A search was made for the biaxial strain in the (001) plane that brought the minimum direct gap of SiGeO4 (C2) to 3.91 eV, within 0.01 eV, using calculations with LDA in VASP 6.6.1. These calculations were performed on structures relaxed in advance with PBEsol. No settings other than -0.75, 0, +0.75 and +1.5 % could be used for the runs.

At −0.75 %, the initial calculation yielded 3.93 eV. Because the opening run sat at an extreme of the range and its result exceeded the target, the search continued from the one side left open. Setting +0.75 % was tried next and yielded 3.85 eV.

The results at −0.75 % and +0.75 % bracketed the target. A run at 0 %, which lay between them, gave 3.91 eV. This met the target of 3.91 eV within the tolerance, and no further runs were made.